Screening crystals that contain arsenic by mean nearest-neighbour distance: a guide for beginners

Our question is which of 9 crystals that contain arsenic has a mean nearest-neighbour distance of 2.410 Å, allowing a tolerance of 0.005 Å. We calculate the mean nearest-neighbour distance with HSE12 in VASP 6.6.1, one candidate after another. To guide the search, we use the mean atomic mass, which is already known for every candidate and is listed in the following table.

```
candidate	mean atomic mass (u)
GaCdAsSe (R3m)	84.0
Al2GaCd3As3Se3 (Cm)	76.9
MgSiAs2 (I-42d)	50.6
MgGeSbAs (I2_12_12_1)	73.4
Mg2SiSnAs4 (I-4)	61.9
MgSnAs2 (I-42d)	73.2
Mg2Ge2SbAs2P (C2)	62.1
MgGeAsP (I2_12_12_1)	50.7
AlCdAsSe (R3m)	73.3
```

A helpful pattern comes from earlier results for crystals that contain arsenic: when the mean atomic mass is higher, the mean nearest-neighbour distance is mostly larger too. We use this to decide where to look. To get started, we calculate GaCdAsSe and obtain 2.501 Å. The result is too high. Following our rule, we turn to Mg2Ge2SbAs2P, which has a lower mean atomic mass of 62.1 u, and obtain 2.441 Å. From a linear estimate based on the last two results, the target lies at a mean atomic mass of about 50.8 u. Among those left, MgGeAsP is nearest (50.7 u) and gives 2.408 Å. So this is the crystal we were looking for, with a result close enough to 2.410 Å. The search took three runs.